# Finding the biaxial strain in the (001) plane that gives Sr2P2CCl2 (C2/m) the wanted maximum zone-centre phonon frequency without LO shift

The target was a maximum zone-centre phonon frequency without LO shift of 1296.49 cm⁻¹ for Sr2P2CCl2 (C2/m), with a tolerance of 0.50 cm⁻¹, and the setting to find was the biaxial strain in the (001) plane. All runs used PBE in GPAW 26.7.0. I was limited to runs at -3, -2, -1 and 0 %, so no intermediate settings were tried.

My first run was at 0 %. It gave 1293.49 cm⁻¹. The result from the first run, made at an end setting, was too low. Because no setting existed past that end, the search could only continue in one direction, and -2 % gave 1299.72 cm⁻¹. The last two runs, joined by a straight line, pointed to about -1.0 %. The closest setting I could use was -1 %, and it gave 1296.36 cm⁻¹. That matched the target of 1296.49 cm⁻¹ within the tolerance, so I stopped.